# Finding the strain along [0001] under uniaxial stress that gives CoPdO2 (R-3m) the desired density

The search described below seeks the strain along [0001] under uniaxial stress at which CoPdO2 (R-3m) has a density of 8.182 g/cm³, within 0.005 g/cm³, with every run done with PBEsol in VASP 6.6.1. Runs are available at -2, -1, 0, +1 and +2 % and at no other settings, which means the setting in question can only be one of these.

At −1 %, the first value obtained is 8.159 g/cm³. It is known that stretching a crystal usually lowers its density. With the current value too low, this pointed the search toward −2 %, and the run there gave 8.182 g/cm³. Since the value is within the tolerance, the search ends at this run, having used two runs in total.